# Finding the right share of Al replaced by Ga for a chosen shear modulus in LiAlO2 (R-3m)

The goal is a shear modulus of 87.47 GPa for LiAlO2 (R-3m), give or take 1.00 GPa. The question is what share of Al replaced by Ga gets there. We use MACE-MPA-0 calculations in MACE 0.3.16 to find out. Runs were possible at a fixed set of settings only. These were 0, 33.3, 66.7 and 100 %.

We start at 100 %. The result is 79.72 GPa. The search began at an extreme setting. The result came out too low. Only settings on one side can raise it, so 33.3 % is next. The new value is 95.94 GPa.

Fitting a straight line to the last two runs gives about 68 %. So the next run is at 66.7 %. It gives 87.63 GPa. That is within the tolerance, and the search ends.